**Searching among crystals that contain bismuth for a crystal with a chosen mean nearest-neighbour distance**

Among 11 crystals that contain bismuth, one with a mean nearest-neighbour distance of 2.03 Å within 0.04 Å is sought. The calculations use PBE in the unnamed plane-wave code, one candidate at a time.

Known values of mean atomic mass for the candidates are collected below.

```
candidate         structure  mean atomic mass (u)
BiTe              rock salt                   168
AlAg6Bi                Pmm2                   110
Al2FeBiO6                R3                    41
LaInBi               I4_1md                   154
AgBiAsI                 R3m                   130
In4BiSbP2                Cm                   106
AlBiO3     cubic perovskite                    57
DyPtBi         half-Heusler                   189
Sc2AlBiO6                R3                    42
AlGaBi2                  Cm                   129
LiZr2BiO6            P4/mmm                    49
```

Among crystals that contain bismuth, a higher mean atomic mass has mostly gone with a larger mean nearest-neighbour distance in earlier results, and the choice here follows this.

1. Starting with LiZr2BiO6, the calculation gives 2.22 Å.
2. Since the result is too high, Al2FeBiO6 is chosen next for its lower mean atomic mass of 41 u, and it gives 1.96 Å.
3. Too low. Next is Sc2AlBiO6, whose mean atomic mass of 42 u is higher, with a result of 2.02 Å.

Here the result is within the tolerance around the target 2.03 Å, so this is the crystal sought.